**Screening crystals of space group R3m by minimum optical phonon frequency**

Here the task is to find, among 13 crystals of space group R3m, a crystal with a minimum optical phonon frequency of 139.25 cm⁻¹, within 4.00 cm⁻¹. The minimum optical phonon frequency is calculated in UPET with PET-OMat-S, candidate by candidate.

From earlier calculations, the bulk moduli of the candidates are as follows.

| candidate | bulk modulus (GPa) |
|---|---|
| Ga5SbAs3P | 57.15 |
| Si11GeC2 | 93.72 |
| Zn4CdSe3S2 | 56.75 |
| Be3Cd2TeS4 | 59.49 |
| Y2Pd2SiTe | 79.36 |
| GaIn2BSb4 | 44.98 |
| Fe3SiSn | 114.78 |
| BaNiIr2 | 87.64 |
| HfTiC | 134.60 |
| Mg5Se4S | 46.12 |
| Ga8SbAs2P5 | 64.12 |
| Ni2PdRu2Si10 | 144.76 |
| VGaC2 | 155.03 |

Previous results for crystals of space group R3m show bulk modulus and minimum optical phonon frequency rising mostly together, those with a higher bulk modulus having a higher minimum optical phonon frequency. This guides the selection.

The calculation for the first candidate, Fe3SiSn, yields 89.30 cm⁻¹. Since the value is too low, VGaC2 is chosen next for its higher bulk modulus of 155.03 GPa. It yields 138.03 cm⁻¹. It is thus the crystal that was looked for.